**Finding the biaxial strain in the (100) plane that gives NaLi3H4 (Pmmm) the wanted strain normal to the plane**

We look for the biaxial strain in the (100) plane at which NaLi3H4 (Pmmm) has a strain normal to the plane of -0.138 %, within 0.030 %, and run PBE calculations in VASP 6.6.1 to find it. We pick the answer from -1.5, -0.75, +0.75 and +1.5 %, because those are the only settings we can run.

We begin with +1.5 %, which gives -0.256 %. So far the result is too low. We know that a crystal that is stretched in a plane usually gets thinner across it, so the next run uses -0.75 % and gives 0.154 %. The linear estimate from the last two runs points to about +0.85 %, so we run the nearest setting, +0.75 %, and get -0.136 %. That is within the tolerance, so no further runs are needed.